Goal: find the biaxial strain in the (001) plane at which the mean nearest-neighbour distance of Pt (fcc) reaches 2.753 Å, within 0.002 Å. Calculations with PET-OMAD-S in UPET 0.3.1 are used to answer this. We can run at -1.5, -1, -0.5 and 0 %, with nothing in between.

Starting point 0 % yields 2.768 Å. Result too high at this point. It is known that stretching a crystal usually moves its atoms apart. Following that, −0.5 % was tried and gave 2.754 Å. Close enough to 2.753 Å. Done after two runs.